## Screening crystals of four elements for a target Debye temperature

Question: which of 8 crystals of four elements reaches a Debye temperature of 412 K, to within 10 K? Candidates are run one after another with MACE-MPA-0 in MACE. The table below lists the mean nearest-neighbour distance of each candidate, as found in earlier calculations.

```
candidate    structure  mean nearest-neighbour distance (Å)
Hf2Co3Si3Ge       Amm2                               2.4434
AlCdS2Cl          P2/m                               2.4678
TiPtSiGe        Pmn2_1                               2.5105
SiGe2SnO8         Cmmm                               1.8741
AgAuPdSn        Pmn2_1                               2.9047
La3TiAl2O9      P4/mmm                               2.0676
Al2InSb2As          Cm                               2.5880
CaNbAsO6          P312                               1.9461
```

Since earlier results for crystals of four elements show a larger mean nearest-neighbour distance mostly going with a lower Debye temperature, the search follows that pattern when choosing candidates. The first candidate is Al2InSb2As, with a Debye temperature of 239 K. Since that is too low, we pick Hf2Co3Si3Ge, whose mean nearest-neighbour distance is smaller at 2.4434 Å. Its result is 344 K. That is too low, so next comes a crystal with a smaller mean nearest-neighbour distance: La3TiAl2O9, at 2.0676 Å. It gives 609 K. This search comes up empty. The results from three runs and the selection rule put the wanted mean nearest-neighbour distance between 2.0676 Å and 2.4434 Å, and no remaining candidate has a value in that span. For reference, the closest was Hf2Co3Si3Ge at 344 K.